Data on AlN (wurtzite): biaxial strain in the (0001) plane and the resulting minimum direct gap

This section records a search for the biaxial strain in the (0001) plane that brings the minimum direct gap of AlN (wurtzite) to 4.267 eV, with a tolerance of 0.030 eV. All runs use r2SCAN in the unnamed plane-wave code. Calculations are available only at the following settings: 0, +1, +2 and +3 %.

Starting at 0 %, the result is 4.880 eV. The search proceeds to +2 % and obtains 4.455 eV. This follows from the first run, made at the edge of the range, having returned too high a value, which left only one side to explore. A straight line through the last two runs reaches the target at about +2.9 %. The nearest available setting is +3 %, which gives 4.248 eV. The result agrees with the target of 4.267 eV within the tolerance, so the search stops here.